The task here is to pick out, from 10 films with (11-20) faces, one with an ionisation energy of 5.4 eV to within 0.1 eV. The ionisation energy is calculated one crystal after another, using LDA in SIESTA.

Here is the band gap for each candidate, taken from earlier calculations.

```json
[
  {"candidate": "Mg4Se3S(11-20)", "crystal structure": "R3m", "film": "8.2 Å", "band gap (eV)": 2.929},
  {"candidate": "ScInN2(11-20)", "crystal structure": "P3m1", "film": "3.5 Å", "band gap (eV)": 1.666},
  {"candidate": "Ge3Sn(11-20)", "crystal structure": "P3m1", "film": "4.2 Å, H-capped", "band gap (eV)": 2.585},
  {"candidate": "Zn2SeS(11-20)", "crystal structure": "P3m1", "film": "7.8 Å", "band gap (eV)": 2.642},
  {"candidate": "ZnSnSb2(11-20)", "crystal structure": "R3m", "film": "4.4 Å", "band gap (eV)": 0.504},
  {"candidate": "GeSn2C(11-20)", "crystal structure": "R3m", "film": "7.8 Å", "band gap (eV)": 0.146},
  {"candidate": "GaInBiSb(11-20)", "crystal structure": "R3m", "film": "4.5 Å", "band gap (eV)": 0.941},
  {"candidate": "In3As2N(11-20)", "crystal structure": "P3m1", "film": "8.0 Å", "band gap (eV)": 0.547},
  {"candidate": "ZnSnN2(11-20)", "crystal structure": "R3m", "film": "5.1 Å", "band gap (eV)": 0.176},
  {"candidate": "InSb(11-20)", "crystal structure": "wurtzite", "film": "6.9 Å", "band gap (eV)": 0.670}
]
```

Earlier results for films with (11-20) faces show that those with a larger band gap mostly have a higher ionisation energy as well. That guides which candidate to try. I started with GeSn2C(11-20), which gives an ionisation energy of 4.4 eV. Too low. Going to a larger band gap, I picked ScInN2(11-20) (1.666 eV), which gives 4.6 eV. That's too low, so next is a crystal with a larger band gap: Mg4Se3S(11-20), at 2.929 eV. It gives 6.4 eV. Too high. Going to a smaller band gap, I picked Ge3Sn(11-20) (2.585 eV), which gives 5.4 eV. That is the one. Finished after four runs.